Matching a target electron affinity across films with (100) faces that contain oxygen

Which of 14 films with (100) faces that contain oxygen reaches an electron affinity of 3.062 eV, within 0.200 eV? We answer this with PBE in the unnamed plane-wave code, calculating one candidate at a time. Earlier calculations supply these values of the mean nearest-neighbour distance for the candidates:

| candidate | crystal structure | film | mean nearest-neighbour distance (Å) |
|---|---|---|---|
| VMnO4(100) | Pmn2_1 | 4.3 Å | 1.748 |
| Sr2NiWO6(100) | I4/m | 5.6 Å | 1.961 |
| Sr4As2O(100) | I4/mmm | 4.9 Å | 2.747 |
| LiLaTiO4(100) | P4/nmm | 7.5 Å | 2.002 |
| ZrTi3O8(100) | Cmmm | 9.9 Å | 1.909 |
| In3Cu5O4(100) | P2 | 4.5 Å | 1.940 |
| CdSn2O3(100) | C2/m | 13.7 Å | 2.163 |
| HfGeO4(100) | Cmmm | 9.9 Å | 1.922 |
| Mg2SnO4(100) | Pbam | 13.0 Å | 2.016 |
| Sr2ZrTiO6(100) | I4/m | 11.4 Å | 2.057 |
| Li2GeO3(100) | Cmc2_1 | 9.7 Å | 1.809 |
| NbAlO4(100) | C2/m | 5.8 Å | 1.854 |
| AlGaTeO6(100) | P-42_1m | 6.9 Å | 1.887 |
| SrCaTi2O6(100) | I-42m | 5.5 Å | 1.960 |

This trend holds for films with (100) faces that contain oxygen in earlier results: as the mean nearest-neighbour distance gets larger, the electron affinity mostly gets smaller. It guides which candidate comes next. The first candidate is AlGaTeO6(100), with an electron affinity of 6.560 eV. Too high, so we choose CdSn2O3(100), whose mean nearest-neighbour distance is larger at 2.163 Å. Its result is 2.930 eV. The answer is CdSn2O3(100), which gives 2.930 eV and so meets the target.